Tuning the density of SiGeSn (Imm2) by biaxial strain in the (100) plane

For SiGeSn (Imm2), the biaxial strain in the (100) plane is varied until the density is 4.907 g/cm³ within 0.010 g/cm³. All runs use r2SCAN in VASP. Runs are possible only at the following settings: -1.6, -0.8, 0, +0.8 and +1.6 %.

Starting at 0 % gives 4.789 g/cm³. So far the result is too low, and because stretching a crystal usually lowers its density, the search moves to -0.8 %: 4.847 g/cm³. A straight line through the last two runs reaches the target at about -1.63 %. The nearest available setting, -1.6 %, gives 4.904 g/cm³. This meets the target within the tolerance. The search ends after three runs.